## Finding a given formation energy among crystals that contain vanadium

Which of 14 crystals that contain vanadium comes to a formation energy of -0.7936 eV/atom, give or take 0.0400 eV/atom? To find out, PBE+D3(BJ) calculations in GPAW are run for one candidate at a time.

The mean atomic mass of every candidate is already known and is listed below.

```
candidate          mean atomic mass (u)
TiVTe4 (P2/m)                       102
Ti3VS8 (P2/m)                        38
VBrO (Pmmn)                          49
LaVSe4 (P2/m)                        84
HfVSe3S (Pm)                         83
VBiSe4 (P3m1)                        96
ScVAs2Cl2 (Pm)                       53
VSbS4 (P6_3/mmc)                     50
V2Sn3Se8S2 (P3m1)                    77
ScVTe10 (Amm2)                      114
VSnS4 (C2/m)                         50
HfVPtSe6 (P3m1)                     100
TaVS4 (P-6m2)                        60
VSbI4Cl4 (Pmmm)                      82
```

For crystals that contain vanadium, earlier calculations indicate that where the mean atomic mass is higher, the formation energy is mostly higher as well. This trend steers the search.

1. The calculation for TaVS4, the first candidate, yields a formation energy of -1.0709 eV/atom.
2. That is too low, so a crystal with a higher mean atomic mass is chosen next: VSbI4Cl4, whose mean atomic mass is 82 u. It gives -0.8088 eV/atom.

This result lies within the tolerance, and the crystal is the one sought.